For Hf (hcp), the share of Hf replaced by Ti is varied until the calculated mean nearest-neighbour distance equals 2.8727 Å within 0.0100 Å. All runs use PET-OMat-S in UPET 0.3.1. Only the following settings can be evaluated: 0, 25, 50, 75 and 100 %.

A first calculation at 75 % yields 2.9201 Å.

This is above the target. As a single run does not show in which direction to move, a second run is made at 50 %. It gives 2.9689 Å.

Using a linear estimate from the last two runs, the target lies at about 99 %. The nearest available setting, 100 %, gives 2.8783 Å.

This satisfies the tolerance, and the search is concluded.

The table below lists each run described above, in the order performed.

<table>
<tr><th>share replaced (%)</th><th>mean nearest-neighbour distance (Å)</th></tr>
<tr><td>75</td><td>2.9201</td></tr>
<tr><td>50</td><td>2.9689</td></tr>
<tr><td>100</td><td>2.8783</td></tr>
</table>